## Locating the share of Sn replaced by Si at which ZnSnP2 (I-42d) reaches a set lattice parameter c

The aim is to find the share of Sn replaced by Si at which ZnSnP2 (I-42d) has a lattice parameter c of 10.889 Å, to within 0.040 Å. Calculations use PET-OMAD-S in UPET 0.3.1. Only the settings 0, 25, 50, 75 and 100 % can be computed, and the search is restricted to them.

Starting from 100 %, the calculation returns 10.450 Å.
Run one was made at the edge of the available settings. Its value was too low, which leaves settings on one side only. Setting 75 % comes next and gives 10.667 Å.
A straight line through the last two runs reaches the target at about 49 %. The nearest available setting is 50 %, which gives 10.875 Å.
With this, the target is met and the search is complete.